### Finding the biaxial strain in the (111) plane at which Si3SnC4 (P-43m) reaches a wanted strain normal to the plane

At which biaxial strain in the (111) plane does the strain normal to the plane of Si3SnC4 (P-43m) reach 0.269 %, within 0.050 %? We answer this with GFN1-xTB calculations in tblite 0.8.0. Runs can be performed at -1, -0.5, +0.5 and +1 %, but not at any intermediate setting.

Our first run is at -1 % and gives 0.487 %. Because a crystal that is stretched in a plane usually gets thinner across it, a value that is too high points toward +0.5 %. That run gives -0.231 %.

A straight line through the last two runs reaches the target at about -0.54 %. The nearest available setting, -0.5 %, gives 0.239 %. This lies within the tolerance, which completes the search.